# The in-plane stress of GaAlN2 (P-4m2) as a function of biaxial strain in the (001) plane

The question for GaAlN2 (P-4m2) is at which biaxial strain in the (001) plane its in-plane stress reaches -5.9 GPa, within 0.5 GPa. We answer it with PBEsol calculations in the unnamed code. We cannot choose the setting freely, because runs are possible only at -2, -1, +1 and +2 %.

At +1 %, the starting point, the result is 2.5 GPa. Our current result is too high. We know from physics that more stretching needs more tensile stress. This points to -1 % as the next setting, and the calculation gives -2.8 GPa. A straight line through the last two runs reaches the target at about -2.2 %. The nearest setting available is -2 %, which gives -5.7 GPa. With this value inside the tolerance, the search is complete after three runs.